**Finding the biaxial strain in its plane that gives W2MoS6 (single layer) its target band gap**

At which biaxial strain in its plane does the band gap of W2MoS6 (single layer) hit 1.82 eV, within 0.02 eV? We find out by running PBE calculations in CP2K 2026.2. We can run the calculations at -1, -0.5, 0, +0.5 and +1 % and at no other settings.

We start at 0 % and get 1.72 eV. Since the result is too low and a single run gives no direction, we add a run at +0.5 %, which gives 1.60 eV. From the last two runs, a linear estimate lands at about −0.42 %. The closest setting we can use is −0.5 %. Result: 1.82 eV. Close enough to the target of 1.82 eV, so we are done after three runs.

To keep things easy to follow, all runs so far are collected below in the order they were done.

```
strain (%)  band gap (eV)
0                    1.72
0.5                  1.60
−0.5                 1.82
```